We have 9 crystals that contain sulfur and want one with a minimum direct gap of 1.19 eV, within 0.07 eV. The minimum direct gap is calculated for one candidate at a time, with PW91 using Quantum ESPRESSO 7.5. Before these calculations, the structures had been relaxed with another method, PBEsol.

The following table lists the candidates together with their mean atomic mass, which is already known.

| candidate | mean atomic mass (u) |
|---|---|
| WS3 (P4/ncc) | 70 |
| SrS (rock salt) | 60 |
| MgZn2S3 (P3m1) | 42 |
| MgPbSeS (R3m) | 86 |
| MgSnSeS (R3m) | 64 |
| MgGeSeS (R3m) | 52 |
| Zn3Cd2S5 (R3m) | 58 |
| Pb2SeS (P4/nmm) | 131 |
| ZrHfS4 (P4/nbm) | 66 |

The choice is guided by earlier results for crystals that contain sulfur. In these, a higher mean atomic mass mostly comes with a smaller minimum direct gap.

For the first candidate, MgZn2S3, the minimum direct gap is 2.36 eV.

Too high. MgPbSeS, with a higher mean atomic mass of 86 u, comes next. It yields 1.16 eV.

With this result the search ends: this crystal is the one that was looked for.